The aim here is to find the pressure at which SnS2 (2H-MoS2 type) attains a shortest interatomic distance of 2.521 Å, to within 0.007 Å. The shortest interatomic distance is computed with PBE+D3(BJ) in the unnamed code. No settings other than -1, 0, 0.9, 2.1, 4.5, 9, 15, 22.5 and 30 GPa were considered in the runs.

The search opens with a run at 15 GPa, which gives 2.551 Å. The current value is too high, and the physics offers a clear guide here: pressure usually brings the atoms closer together. Following this, the search turns to 22.5 GPa, where the value is 2.523 Å. With the result now inside the tolerance, the search ends. It required two runs in all.